# Tuning the net spin moment per atom of Ta3NbCo8 (R3m) by biaxial strain in the (0001) plane

Target: a net spin moment per atom of 0.196 μB for Ta3NbCo8 (R3m), within 0.004 μB. Parameter: biaxial strain in the (0001) plane. Method: PBE in GPAW. Calculations are available only at the following settings: -1.5, 0, +1.5 and +3 %.

Run 1 at 0 % gives 0.207 μB. As the value is too high and one run gives no direction, a second calculation is performed at +3 %, with the result 0.279 μB. Since the step increased the deviation, the setting is moved to the other side, to -1.5 %, giving 0.194 μB. This is within the tolerance, and the search ends. Interpolated between the calculated settings, the point at which the value equals 0.196 μB lies at about -1.27 %.